The question addressed here is what biaxial strain in the (11-20) plane gives Zr2HfTi3N6 (P3m1) a density of 7.54 g/cm³, allowing a deviation of 0.01 g/cm³. It is answered by calculations with SevenNet-0 in SevenNet. The setting may take the values -0.5, 0, +0.5 and +1 % and no others.

The value obtained at +1 %, the starting point, is 7.42 g/cm³.

So far the value is too low. It is known that stretching a crystal usually lowers its density. The search therefore continues with +0.5 %, and the result is 7.46 g/cm³.

According to a straight line through the last two values, the target should be met at roughly −0.50 %. The run at −0.5 %, the nearest setting available, gives 7.54 g/cm³.

The result is within the tolerance, so no further runs are needed. The search required three runs in total.